The share of Ta replaced by Pb required for a prescribed lattice parameter a in TaNbC (P3m1)

This search targets a lattice parameter a of 3.1233 Å (within 0.0010 Å) for TaNbC (P3m1) by varying the share of Ta replaced by Pb. All runs use PBEsol in GPAW. Calculations were feasible at 0, 11.11, 16.67 and 25 % and at no other setting.

At 0 %, the first calculation yields 3.1025 Å. My first result, obtained at one limit of the settings, was below the target. With only one direction left to explore, I ran 16.67 % next and obtained 3.1154 Å.

A straight line through the last two runs reaches the target at about 26.9 %. The nearest available setting is 25 %, which gives 3.1229 Å. This matches the target of 3.1233 Å within the tolerance, so I stopped the search after three runs.